Films with (10-10) faces that contain nitrogen: selection by ionisation energy

Objective: an ionisation energy of 5.73 eV ± 0.04 eV among 9 films with (10-10) faces that contain nitrogen. Method: PBEsol in VASP 6.6.1, one candidate per run. Starting point: mean nearest-neighbour distance per candidate, from earlier calculations.

```
candidate	crystal structure	film	mean nearest-neighbour distance (Å)
Al2BN3(10-10)	–	8 Å, B at the surface	1.689
Sc2GaN3(10-10)	P-3m1	5.4 Å	1.958
GaN(10-10)	wurtzite	5.5 Å	1.841
Sc4Al2Ga3N9(10-10)	–	8 Å, Al at the surface	1.960
Al4As3N(10-10)	–	14 Å, N at the surface	2.254
Ti2InN3(10-10)	P-3m1	5.3 Å	1.878
Sc2AlGa3N6(10-10)	P31m	9.9 Å	1.920
InN(10-10)	wurtzite	6.1 Å	2.069
AlN(10-10)	wurtzite	10.8 Å	1.840
```

In earlier results for films with (10-10) faces that contain nitrogen, mean nearest-neighbour distances and ionisation energies mostly moved in opposite directions: a larger mean nearest-neighbour distance, a lower ionisation energy. This trend guides the selection here. The first candidate is Al4As3N(10-10). Its ionisation energy comes out as 4.82 eV. Too low. Moving to a smaller mean nearest-neighbour distance, InN(10-10) (2.069 Å) is calculated and yields 5.25 eV. A straight line through the two latest points meets the target near a mean nearest-neighbour distance of 1.862 Å, so Ti2InN3(10-10) (1.878 Å) is chosen. Result: 5.55 eV. The result is too low. AlN(10-10), with a smaller mean nearest-neighbour distance (1.840 Å), follows and gives 5.72 eV. The value agrees with 5.73 eV within tolerance, which identifies this crystal as the one being searched for.